**Locating the pressure at which NaAlSi (P4/nmm) reaches a set volume per atom**

At which pressure does the volume per atom of NaAlSi (P4/nmm) reach 18.9 Å³, within 0.1 Å³? We answer this with r2SCAN+rVV10 calculations in VASP. We can run the calculation at 0, 2, 4 and 6 GPa, but not at any other setting.

Starting from 0 GPa, the calculation returns 20.3 Å³.

So far the result is too high. It is known that pressure lowers the volume per atom. This points to 4 GPa as the next setting, which yields 18.9 Å³.

That meets the target of 18.9 Å³ within the tolerance. The search ends after two runs.